The shear modulus is to be 15.6 GPa, within 1.0 GPa, for one of 11 crystals of space group Fm-3m that contain hydrogen. Candidates are calculated singly with PBEsol, using VASP 6.6.1. The candidates and their formation energies, as found in earlier calculations, are given in the table.

```
candidate  formation energy (eV/atom)
Ca2OsH6                        −0.658
Zn2FeH6                         0.007
Mg2FeH6                        −0.382
Cs2LiAlH6                      −0.274
BaCaLi2H6                      −0.540
Ca2FeH6                        −0.623
Na2ZnHgH6                       0.035
Sr2FeH6                        −0.579
ScBiH6                          0.227
Cs2CdPbH6                      −0.007
Rb2MgZnH6                      −0.160
```

We are guided by earlier results for crystals of space group Fm-3m that contain hydrogen: where the formation energy is higher, the shear modulus is mostly lower. We begin with Ca2FeH6, which gives 47.1 GPa. The result is too high, so a crystal with a higher formation energy comes next: Cs2CdPbH6, with a formation energy of −0.007 eV/atom. It gives 20.8 GPa. Linearly, the target corresponds to a formation energy of about 0.115 eV/atom. Among the remaining crystals, Na2ZnHgH6, with 0.035 eV/atom, is nearest. It gives 16.9 GPa. Too high. We therefore take ScBiH6, whose formation energy is higher (0.227 eV/atom), and obtain 15.0 GPa. That matches the target within the tolerance, and the search is complete after four runs.